The question is which of 12 crystals that contain magnesium has a minimum direct gap of 2.3 eV, within 0.2 eV. The minimum direct gap is calculated for one candidate at a time with rSCAN in GPAW. The crystal structures were relaxed beforehand with PBEsol.

The table below gives the mean atomic mass of each candidate, which is already available.

| candidate | mean atomic mass (u) |
|---|---|
| MgZnO2 (R-3m) | 30.42 |
| MgO (zinc blende) | 20.15 |
| Mg3ZnS4 (Pm-3m) | 33.32 |
| NaMgF3 (cubic perovskite) | 20.86 |
| Mg3CdF8 (Cmmm) | 28.11 |
| MgZn2O3 (P-3m1) | 33.84 |
| MgZnCd2Se4 (P3m1) | 78.80 |
| CaMgO2 (R-3m) | 24.10 |
| Mg4H7F (Amm2) | 10.27 |
| MgZnAl4O8 (F-43m) | 23.26 |
| Mg4TeSe3 (P-43m) | 57.72 |
| MgZnCd2S4 (P3m1) | 55.34 |

For crystals that contain magnesium, earlier results show that the minimum direct gap is mostly smaller where the mean atomic mass is higher, so the search follows that trend.

Starting with Mg4H7F, the calculation gives 5.4 eV. As the result lies above the target, the search continues with MgZn2O3, where the mean atomic mass is higher at 33.84 u, and obtains 2.6 eV. Being too high, this calls for a candidate with a mean atomic mass that is higher. MgZnCd2S4, at 55.34 u, gives 2.2 eV. This is the one we were after, which ends the search after three runs.